## Exercise: screening crystals that contain germanium for a chosen band gap

I look among 11 crystals that contain germanium for one with a band gap of 1.5 eV, within 0.1 eV. Each candidate is calculated separately with PBE0@PBE in GPAW 26.7.0. I took crystal structures that had already been relaxed with rev-vdW-DF2. The mean atomic mass of each candidate is already known and listed below.

| candidate | structure | mean atomic mass (u) |
|---|---|---|
| GeBiSbS4 | Cm | 75.94 |
| GeBi4Te7 | P-3m1 | 150.15 |
| GePbS2 | Pmc2_1 | 85.99 |
| GeSiC2 | Amm2 | 31.18 |
| ZnGeO2 | C2/m | 42.50 |
| Ge6Sn2SeS7 | Cm | 61.04 |
| Mg3GeO4 | Cm | 26.19 |
| GeF2 | Pnma | 36.88 |
| MgGeO2 | Cmc2_1 | 32.23 |
| Ge2AsF | Pmn2_1 | 59.79 |
| Ge4SeS3 | Imm2 | 58.21 |

Among crystals that contain germanium, earlier results show that a higher mean atomic mass mostly comes with a smaller band gap. So I use the mean atomic mass to decide which candidate to try.

The first candidate is GeBiSbS4, and its band gap comes out as 0.8 eV.

This is too low, so I take a crystal with a lower mean atomic mass next: Ge4SeS3, whose mean atomic mass is 58.21 u. It gives 1.3 eV.

By a straight line through the two latest results, the target should lie at a mean atomic mass near 51.12 u. The remaining crystal closest to this is ZnGeO2 (42.50 u). Its result is 3.2 eV.

At this point I have to report that the search found nothing. From the rule I followed and the results collected, the mean atomic mass of the wanted crystal should lie between 42.50 u and 58.21 u. No candidate still on my list has a mean atomic mass in that range. For comparison, the closest result was Ge4SeS3's, 1.3 eV.